# Which pressure gives CdTe (wurtzite) the wanted minimum direct gap?

Here I looked for the pressure that gives CdTe (wurtzite) a minimum direct gap of 0.69 eV, allowing a deviation of 0.01 eV. All runs used PBE in VASP 6.6.1. Keep in mind that we can only run the calculations at 0, 0.5, 1 and 1.5 GPa, so the answer has to be one of those settings.

The first run, at 0 GPa, gives 0.61 eV. Starting at an extreme setting has a useful consequence here: the value was too low, so every remaining candidate lies on the same side. The next run used 0.5 GPa and returned 0.65 eV. If the value changed linearly, the target would be reached near 1.00 GPa. So the next run is at 1 GPa, the nearest setting available, giving 0.69 eV. That is within the tolerance, so the search stops here.